Calculations with PBE in VASP determine at which biaxial strain in the (0001) plane the band gap of BaTiO3 (R3m) comes to 2.42 eV within 0.01 eV. The available settings are limited to -2, -1, 0, +1 and +2 %.

Our starting point is +2 %, with a result of 2.65 eV. The result at the extreme setting exceeds the target, which leaves settings on a single side. Of these, +1 % is the next to run, and it returns 2.61 eV. The last step went the right way but not far enough, so we continue to 0 %. This gives 2.57 eV. The value moves toward the target but does not reach it. We go further, to -1 %, and obtain 2.51 eV. A straight line through the last two runs reaches the target at about -2.5 %. The nearest available setting is -2 %, which gives 2.43 eV. This lies within the tolerance of the target, and the search ends here.

The table that follows gives each run described above, in chronological order.

| strain (%) | band gap (eV) |
|---|---|
| 2 | 2.65 |
| 1 | 2.61 |
| 0 | 2.57 |
| -1 | 2.51 |
| -2 | 2.43 |